Among 11 crystals that contain aluminium, a crystal with a formation energy of −1.45 eV/atom (tolerance 0.10 eV/atom) was sought. Each candidate was calculated in turn with r2SCAN in VASP. The table below records the mean nearest-neighbour distance of each candidate, as obtained in earlier calculations.

```
candidate           mean nearest-neighbour distance (Å)
AlCo (P2_13)                                      2.358
AlCl3 (ReO3 type)                                 2.322
Ti2Al3PtRu4 (R3m)                                 2.577
NbAl2Ir (I-4m2)                                   2.731
LaScAl2O6 (Imm2)                                  1.961
Sc2AlInO6 (R3)                                    1.978
AlIn3SbAsP2 (Ima2)                                2.512
Ti3Al8Mo (Amm2)                                   2.690
ScAl2Ga3N6 (Cm)                                   1.927
Al4CoCu (P4/mmm)                                  2.446
SrZrAl2O6 (P4/mmm)                                1.979
```

Previous results for crystals that contain aluminium had shown that a larger mean nearest-neighbour distance was mostly accompanied by a higher formation energy, and the next pick was based on this. The initial candidate, Ti3Al8Mo, yielded a formation energy of −0.41 eV/atom. With the result too high, the search moved to a smaller mean nearest-neighbour distance: Al4CoCu (2.446 Å), which gave −0.20 eV/atom. With Al4CoCu, the value moved away from the target even though the mean nearest-neighbour distance suggested otherwise. The search continued with this in mind. To bring the value down, a smaller mean nearest-neighbour distance was needed. AlCl3, at 2.322 Å, was calculated and returned −1.45 eV/atom. This crystal satisfied the criterion, and the search was closed.